Setting the volume per atom of In2Si2O7 (C2/m) by adjustment of share of In replaced by Sc

This memo describes a search for the share of In replaced by Sc at which In2Si2O7 (C2/m) has a volume per atom of 11.51 Å³, with a tolerance of 0.03 Å³. The calculations use PBEsol in VASP. Calculations are available only at the following settings: 0, 25, 50, 75 and 100 %.

An initial run is made at 75 % and gives 11.65 Å³. The value is too high, and one run alone does not indicate the direction of change. A second run at 100 % gives 11.50 Å³. This meets the tolerance, and the search is complete after two runs. Interpolated between the runs, the setting for exactly 11.51 Å³ is about 98.3 %.